What biaxial strain in the (0001) plane brings the density of LiScS2 (R-3m) to 2.748 g/cm³? We accept anything within 0.006 g/cm³ and find it with PBE calculations in CP2K. Keep in mind that runs are possible only at -3, -2, -1 and 0 %, and at no other setting.

Starting at -3 %, we get 2.789 g/cm³. Here the physics tells us where to go: stretching a crystal usually lowers its density. Our value is too high, so we step to -2 % and get 2.747 g/cm³. This is close enough to 2.748 g/cm³, and we can stop after two runs. Interpolating between the runs, the value of exactly 2.748 g/cm³ would sit at about -2.02 %.